Among 10 crystals that contain lithium, the aim was to find one with a Young's modulus of 32.1 GPa, within 7.0 GPa. Each candidate was calculated separately with SevenNet-0 in SevenNet 0.13.0.

From earlier calculations, the volume per atom of every candidate was already known. These values are listed below.

```json
[
  {"candidate": "Na5LiF6", "structure": "P-3m1", "volume per atom (Å³)": 12.2},
  {"candidate": "Li2GeS3", "structure": "Cc", "volume per atom (Å³)": 21.0},
  {"candidate": "LiIr2Si", "structure": "Heusler", "volume per atom (Å³)": 12.3},
  {"candidate": "Li2IrOsO6", "structure": "R-3", "volume per atom (Å³)": 10.1},
  {"candidate": "Li2TaNbO6", "structure": "R-3", "volume per atom (Å³)": 11.0},
  {"candidate": "LiHgPO4", "structure": "Pnma", "volume per atom (Å³)": 12.6},
  {"candidate": "LiCuPt", "structure": "Imma", "volume per atom (Å³)": 15.4},
  {"candidate": "Cs3RbLi2In2Cl12", "structure": "R3m", "volume per atom (Å³)": 29.3},
  {"candidate": "Li4AuPd3Pb4", "structure": "C222", "volume per atom (Å³)": 21.5},
  {"candidate": "Li2SnTe3", "structure": "Cm", "volume per atom (Å³)": 32.7}
]
```

The choice was guided by earlier results for crystals that contain lithium, in which a larger volume per atom was mostly found together with a lower Young's modulus.

The first candidate was Li2TaNbO6, with a calculated Young's modulus of 200.5 GPa. Since the result was above the target, I moved to a larger volume per atom and took Cs3RbLi2In2Cl12 (29.3 Å³). This gave 14.0 GPa. Because the result was too low, the search turned to a smaller volume per atom. Li4AuPd3Pb4, with a volume per atom of 21.5 Å³, gave 13.4 GPa. With Li4AuPd3Pb4, the value moved away from the target instead of toward it. This showed that the volume per atom alone did not decide the result, and the search was continued. To bring the value up, a candidate with a smaller volume per atom was needed. The choice was Li2GeS3, at 21.0 Å³, and its result was 31.6 GPa. This identified the crystal that had been sought, so no more candidates were checked.